This search looks for the strain along [001] under uniaxial stress at which the density of SiGe3Sn2N8 (Pm) hits 5.351 g/cm³ to within 0.005 g/cm³, using PET-MAD-S 1.6 as implemented in UPET 0.3.1. Runs are possible only at -2, -1, 0, +1 and +2 %.

Our first setting is 0 %. It gives 5.311 g/cm³.
The current result is too low. It helps to recall that stretching a crystal usually lowers its density. Following that, we moved to -2 %, with a result of 5.362 g/cm³.
The target lies between the results at -2 % and 0 %, so the next run is at -1 %, between the two. It gives 5.335 g/cm³.
Between the neighbouring settings -2 % and -1 % the result passes through 5.351 g/cm³, but neither run lands within the tolerance. The nearest is -2 % with 5.362 g/cm³. A straight line between the two results puts the crossing at about -1.6 %. No setting is found.